Ba3SrNb2O9 (P6_3/mmc): finding the biaxial strain in the (0001) plane that gives the wanted minimum direct gap

Here we look for a biaxial strain in the (0001) plane that brings the minimum direct gap of Ba3SrNb2O9 (P6_3/mmc) to 3.804 eV. The tolerance is 0.010 eV. The runs use r2SCAN in VASP. The calculations can be done at 0, +1, +2 and +3 %. No other settings are available.

The first run, at 0 %, gives 3.926 eV. Since the first setting was at the end of the list and gave a value that is too high, the remaining settings all lie on one side. We take +1 %. The result is 3.868 eV. A straight line through the last two runs reaches the target at about +2.1 %. The nearest available setting is +2 %. It gives 3.798 eV. That falls within the tolerance. We are done after three runs.